We want to find the pressure that brings the lattice parameter b of MgSiO3 (Cmcm) to 9.008 Å, with a tolerance of 0.004 Å, using HSE06 calculations in VASP. Only the settings 0, 1.5, 3 and 4.5 GPa are open to calculation, so the search proceeds over this list alone.

Our first run is made at 0 GPa, and it gives 9.081 Å. So far the value is too high. Since pressure usually shortens the lattice parameters, the next setting should lie on the side that corrects this, and we therefore try 1.5 GPa, which gives 9.056 Å. From a linear estimate through the last two runs, the target should lie near 4.4 GPa. The closest setting on offer is 4.5 GPa, which gives 9.010 Å. This is within the tolerance of the target, so the search ends here.